Target: a mean nearest-neighbour distance of 2.7580 Å for Nb2W (I4/mmm), within 0.0030 Å, set by thickness of a film with (001) faces. Runs use PET-OMat-S in UPET. The choice of setting is restricted to 4.9, 9.7, 14.6 and 19.4 Å.

First run: 4.9 Å, with 2.7213 Å. The first run used an extreme setting and gave a value that is too low, which leaves settings on one side only. The next is 14.6 Å, giving 2.7723 Å.

With the target between the results at 4.9 Å and 14.6 Å, the next run at 9.7 Å gives 2.7576 Å. The result is within the tolerance, so the search stops here, after three runs.